At which biaxial strain in the (001) plane does the mean nearest-neighbour distance of Nb3Ir (Pm-3n) reach 2.639 Å, within 0.003 Å? We answer this with PBEsol calculations in VASP. The workflow accepts only -2.4, -1.2, 0, +1.2 and +2.4 % as settings, so the answer has to come from this list.

At +2.4 %, the first calculation yields 2.645 Å.
With the value too high, we turn to +1.2 %, because stretching a crystal usually moves its atoms apart. This run gives 2.637 Å.
That is within the tolerance, so no further runs are needed.